We look for the biaxial strain in the (110) plane at which VCo2Sn (Heusler) has a volume per atom of 13.634 Å³ (to within 0.020 Å³), using PBE in VASP. Runs can be performed at -0.8, 0, +0.8 and +1.6 %, but not at any intermediate setting.

Starting at +0.8 %, we obtain 13.751 Å³.

Because stretching a crystal usually gives it more volume, a value that is too high points toward -0.8 %. That run gives 13.497 Å³.

Fitting a straight line to the last two runs gives about +0.06 %. Running at 0 %, the nearest setting, yields 13.624 Å³.

This lies within the tolerance, which completes the search.